**Tuning the Debye temperature of InN (zinc blende) by share of In replaced by Ga**

For InN (zinc blende), we need the share of In replaced by Ga at which its Debye temperature comes to 395.4 K within 10.0 K. We find it with SevenNet-l3i5+D3(BJ) runs in SevenNet. The available settings are 0, 25, 50, 75 and 100 %, and runs are limited to these.

Starting at 100 %, the calculation yields 563.8 K. Since the opening run used a limiting setting and its value was too high, only one side is left to try. Running 75 % next gives 498.7 K. Next, a linear estimate: about 35 %. The nearest available setting is 25 %, and it gives 394.4 K. Since this falls within the tolerance, no further run is needed.